## How we picked a crystal by its maximum zone-centre phonon frequency without LO shift from crystals that contain gallium

The search ran over 16 crystals that contain gallium, looking for a maximum zone-centre phonon frequency without LO shift of 734.13 cm⁻¹ within 20.00 cm⁻¹. Candidates were calculated one after another with PET-MAD-S 1.6 in UPET 0.3.1. From earlier calculations we already had the mean nearest-neighbour distance of each candidate, listed below.

| candidate | structure | mean nearest-neighbour distance (Å) |
|---|---|---|
| Li2GaAu | F-43m | 2.676 |
| HfGaP2F | P-6m2 | 2.324 |
| AlGa2In3N6 | Cm | 1.985 |
| AlGa5N6 | Cm | 1.926 |
| Mg2GaAgS4 | I-42m | 2.361 |
| GaIn3Sb3P | Pmm2 | 2.686 |
| GaInBSb3 | Imm2 | 2.533 |
| GaCuAu2 | Heusler | 2.703 |
| Ga2CuAuS4 | I-4 | 2.320 |
| GaTlAsP | Pmm2 | 2.478 |
| GaInSe2 | I222 | 2.671 |
| Al2GaSb2N | P3m1 | 2.307 |
| GaIn4Sb3As2 | Imm2 | 2.636 |
| Y3GaP4 | Pm-3m | 2.809 |
| YAl2GaN4 | P3m1 | 1.943 |
| YAlGa2N4 | Cm | 1.953 |

Earlier work on crystals that contain gallium had shown that a larger mean nearest-neighbour distance mostly meant a lower maximum zone-centre phonon frequency without LO shift, so we chose accordingly. Our first calculation was for Ga2CuAuS4 and gave a maximum zone-centre phonon frequency without LO shift of 356.38 cm⁻¹. Since the result was below the target, we moved to a smaller mean nearest-neighbour distance and took AlGa5N6 (1.926 Å), which gave 744.14 cm⁻¹. That matched the target of 734.13 cm⁻¹, and the search ended after two runs.